This section follows a search for the biaxial strain in the (0001) plane that brings the in-plane stress of CdTe (P3_121) to 0.616 GPa, with a tolerance of 0.070 GPa, based on PBE runs in GPAW. Runs are available at -1.5, -0.75, +0.75 and +1.5 % and at no other settings, which means the setting in question can only be one of these.

Starting at -0.75 %, the calculation gives -0.404 GPa. It is known that more stretching needs more tensile stress. With the current value too low, this pointed the search toward +1.5 %, and the run there gave 0.610 GPa. The result is within the tolerance of the target, which concludes the search.